To locate the pressure at which B2PN (P-6m2) attains a lattice parameter a of 2.8992 Å within 0.0006 Å, we performed PBE+D3(BJ) calculations in VASP at several settings. Only the settings 0, 1, 2 and 3 GPa are admissible in the runs, which means that the search proceeds over these values alone.

At 0 GPa, the starting point of the search, the result is 2.9119 Å.

As the current result is too high and pressure usually shortens the lattice parameters, the search continues on the side this indicates, with 2 GPa. That run gives 2.9029 Å.

Fitting a straight line to the last two results suggests a setting of about 2.8 GPa. The run at 3 GPa, which is closest to this estimate, gives 2.8990 Å.

That is close enough to the target, so the search stops at this point, having taken three runs.

Below, the runs are listed one by one in the order in which they were made.

<table>
<tr><th>pressure (GPa)</th><th>a (Å)</th></tr>
<tr><td>0</td><td>2.9119</td></tr>
<tr><td>2</td><td>2.9029</td></tr>
<tr><td>3</td><td>2.8990</td></tr>
</table>